Among 14 crystals that contain hafnium, we look for one whose Debye temperature is 383.29 K, to within 8.00 K. Each candidate is calculated separately with SevenNet-l3i5, using SevenNet 0.13.0. Earlier calculations provide the mean nearest-neighbour distance of every candidate, which we collect here.

| candidate | structure | mean nearest-neighbour distance (Å) |
|---|---|---|
| ZrHf4O10 | C2/m | 2.19 |
| ZrHfTiGeO8 | I-4 | 1.88 |
| HfCo4Mo | F-43m | 2.52 |
| ZrHf3O8 | P-1 | 2.06 |
| ZrHfAlN3 | P3m1 | 2.15 |
| Hf2Sn2SeS7 | Cm | 2.58 |
| ZrHfN | Cmmm | 2.25 |
| HfWN2 | P-3m1 | 2.26 |
| ZrHfPb2O6 | P4/mmm | 2.26 |
| Mg2HfGeO6 | R3 | 1.98 |
| ZrHfN2 | P4/nmm | 2.24 |
| Hf3Co3Si2Ge | P-6 | 2.51 |
| SrCaHf2O6 | Amm2 | 2.16 |
| HfGeSn2O8 | P2/m | 2.02 |

The choice is guided by what earlier results show for crystals that contain hafnium. Within this group, a larger mean nearest-neighbour distance mostly comes with a lower Debye temperature.

1. Our starting candidate is SrCaHf2O6. Its Debye temperature turns out to be 483.10 K.
2. That lies above the target, so we look for a larger mean nearest-neighbour distance. The choice is HfWN2, whose mean nearest-neighbour distance is 2.26 Å, and the result is 390.59 K.

With this, the target of 383.29 K is met, and the search among the crystals ends.